At which pressure does the effective electron mass of H3C4S3N (P2_1/c) come to 0.77 mₑ, within 0.03 mₑ? We answer this with mTASK calculations in VASP. Before these calculations, we relax the crystal structures with HSE06+D3. Runs are available at 0, 0.5, 1 and 2 GPa and at no other setting.

Our first run uses 1 GPa and returns 0.68 mₑ. The result is too low. One point does not fix the direction, so we test 0 GPa, which yields 1.09 mₑ.

Since the results at 0 GPa and 1 GPa bracket the target, the next run uses 0.5 GPa, which lies between them, and yields 0.84 mₑ. The search ends without a suitable setting. The target of 0.77 mₑ lies between the results for 0.5 GPa and 1 GPa, which are neighbours, but neither falls within the tolerance. The closest is 0.5 GPa, with 0.84 mₑ, and a straight line between the two results reaches the target at about 0.72 GPa.

We collect all runs in the following table, in the order in which they are made.

```
pressure (GPa)  electron mass (mₑ)
1                             0.68
0                             1.09
0.5                           0.84
```